The task is to find the biaxial strain in the (001) plane at which Zn3As2 (Ia-3) has a mean nearest-neighbour distance of 2.4764 Å, within 0.0006 Å. The calculations use PBE in VASP 6.6.1. Results can be obtained at -2, -1, 0, +1 and +2 % only.

At 0 %, the first calculation gives 2.4841 Å. So far the value is too high. It is known that stretching a crystal usually moves its atoms apart. This points to -2 % as the next setting. The result is 2.4750 Å. The target is bracketed by the runs at -2 % and 0 %. A run in between, at -1 %, gives 2.4782 Å. The search ends without a match. Between the neighbouring settings -2 % and -1 %, the results bracket 2.4764 Å. Neither is close enough. The best is -2 %, with 2.4750 Å. A straight line puts the target at about -1.6 %.

Each run above appears in the table below. The rows follow the order of the runs.

\begin{tabular}{lr}
\hline
strain (\%) & mean nearest-neighbour distance (Å) \\
\hline
0 & 2.4841 \\
-2 & 2.4750 \\
-1 & 2.4782 \\
\hline
\end{tabular}